For Ba3Zr2TiO9 (P4/mmm), we search for the strain along [110] under uniaxial stress that yields a volume per atom of 14.024 Å³ within 0.007 Å³, running PBEsol calculations in Quantum ESPRESSO. Only the settings -0.5, 0, +0.5 and +1 % enter the calculations, so the answer must come from among them.

The first run, at 0 %, gives 14.005 Å³.

The current result is too low, and stretching a crystal usually gives it more volume. The next run therefore uses +0.5 % and yields 14.040 Å³. The target of 14.024 Å³ falls between the results for 0 % and +0.5 %, and no setting lies between these two. Neither result is within the tolerance. The best available choice is +0.5 %, with 14.040 Å³, while a straight line between the two results reaches the target at about +0.27 %.